# Biaxial strain in the (010) plane as a handle on the minimum direct gap of VReMo2S8 (Imm2)

We look for the biaxial strain in the (010) plane at which VReMo2S8 (Imm2) has a minimum direct gap of 1.476 eV, within 0.030 eV, using r2SCAN+D3(BJ) in VASP 6.6.1. Runs are possible only at the following settings: -2.4, -1.2, 0, +1.2 and +2.4 %.

Our first run is at 0 %. It yields 1.197 eV.

The result lies too low. A single run shows no direction, so we add one at +2.4 %, giving 0.843 eV.

A straight line through the last two runs reaches the target at about -1.9 %. The nearest available setting is -2.4 %, which gives 1.490 eV.

That is close enough to the target of 1.476 eV, and the search stops.

All of the runs mentioned so far are collected below in the order they were made.

\begin{tabular}{lr}
\hline
strain (\%) & minimum direct gap (eV) \\
\hline
0 & 1.197 \\
2.4 & 0.843 \\
-2.4 & 1.490 \\
\hline
\end{tabular}